**SrCa3Si8 (C222): adjusting strain along [010] under uniaxial stress to reach a prescribed mean nearest-neighbour distance**

The aim is to find the strain along [010] under uniaxial stress at which the mean nearest-neighbour distance of SrCa3Si8 (C222) reaches 2.565 Å, within 0.002 Å. This is determined by a series of r2SCAN calculations in GPAW 26.7.0. Calculations are available only at the following settings: -3.6, -2.4, -1.2 and 0 %.

The first run, at 0 %, gives 2.577 Å. So far the value is too high. It is known that stretching a crystal usually moves its atoms apart. The search therefore moves to -2.4 %, and the result is 2.554 Å. According to a linear estimate based on the last two runs, the target should be met at about -1.3 %. At -1.2 %, the nearest setting that can be used, the result is 2.566 Å. The result lies within the tolerance, so the search is concluded.